### Finding the pressure that gives Ge2Sn2SeS3 (Pm) its desired lattice parameter a

Calculations with PBEsol, performed in VASP, are used to locate the pressure at which Ge2Sn2SeS3 (Pm) has a lattice parameter a of 6.68 Å, within 0.01 Å. Within this study, a crystal can be computed at 0, 2, 4 and 6 GPa only.

The first run, at 2 GPa, gives 6.74 Å.

It is well established that pressure usually shortens the lattice parameters. As the current result was too high, the setting 4 GPa was the sensible next choice, and it returned 6.68 Å. That is close enough to the target of 6.68 Å, so the search stops after two runs.